The question considered here is the biaxial strain in the (010) plane at which Zr2HfTa3N6 (Pmm2) attains a density of 11.843 g/cm³, with a tolerance of 0.020 g/cm³. Calculations with PET-MAD-S 1.6, carried out in UPET, are used to answer it. Calculations are available only at -1, -0.5, 0, +0.5 and +1 %.

At 0 %, the starting point, the calculation gives 12.041 g/cm³.

The value obtained so far is too high. Since stretching a crystal usually lowers its density, the next setting is +1 %, which gives 11.856 g/cm³. This satisfies the tolerance. The search therefore ends, having required two runs in total.